This search looks for the biaxial strain in the (11-20) plane that gives Si2GeC3 (P6_3mc) a density of 4.23 g/cm³, within 0.01 g/cm³. All runs use PBE in SIESTA. Calculations can be done for -2.4, -1.6, -0.8 and 0 % and for no other settings.

Run 1, at 0 %: 4.07 g/cm³. The value so far is too low. It is known that stretching a crystal usually lowers its density. So the next setting is −0.8 %. It gives 4.13 g/cm³. A straight line through the last two runs reaches the target at about −2.13 %. The nearest available setting is −2.4 %. It gives 4.23 g/cm³. This lies within the tolerance. The search ends.